# Finding the biaxial strain in the (0001) plane that gives Ge11Pb5 (P3m1) a set volume per atom

At which biaxial strain in the (0001) plane would the volume per atom of Ge11Pb5 (P3m1) come to 28.35 Å³, within 0.06 Å³? We answered this with PBEsol runs in GPAW 26.7.0. The search was limited to the settings for which runs were possible, namely 0, +1, +2 and +3 %.

The search began at 0 %, with a result of 27.98 Å³. So far the value had been too low. As stretching a crystal usually gives it more volume, the search continued at +1 %, where the result was 28.38 Å³. This was within the tolerance, and the search ended after two runs.